I looked for the strain along [010] under uniaxial stress at which the minimum direct gap of Al4GaInN6 (Cm) reaches 2.26 eV, within 0.01 eV, by calculating it with PBEsol in VASP 6.6.1. Only -2.25, -1.5, -0.75 and 0 % can be used as settings.

The first run, at 0 %, gives 2.37 eV.
First run: an extreme setting, and the value is too high. There is nothing further out in that direction, so the search moves the other way. -0.75 % gives 2.34 eV.
A linear estimate from the last two points gives about -2.75 %, so I chose the nearest available setting, -2.25 %. This yields 2.26 eV.
That is close enough to the target of 2.26 eV, and no further runs were needed.